For GaInSeS (single layer), the biaxial strain in its plane is sought at which the mean nearest-neighbour distance equals 2.5225 Å, within 0.0030 Å. Calculations with PET-OMat-S+D3(BJ), carried out in UPET, provide the answer. The available settings are restricted to -1.5, 0, +1.5 and +3 %, and no intermediate values can be computed.

The search begins at +3 %, where the value obtained is 2.5459 Å. At this stage the result is too high. It is known that stretching a crystal usually moves its atoms apart, and the search therefore moves to 0 %, where the value is 2.5154 Å. As 0 % and +3 % give results on opposite sides of the target, the next run is placed between them, at +1.5 %. Its result is 2.5309 Å. Although the target of 2.5225 Å is enclosed by the results for 0 % and +1.5 %, two neighbouring settings, both miss the tolerance. The best available setting is therefore 0 %, with 2.5154 Å. By linear interpolation, the target would be reached at about +0.7 %.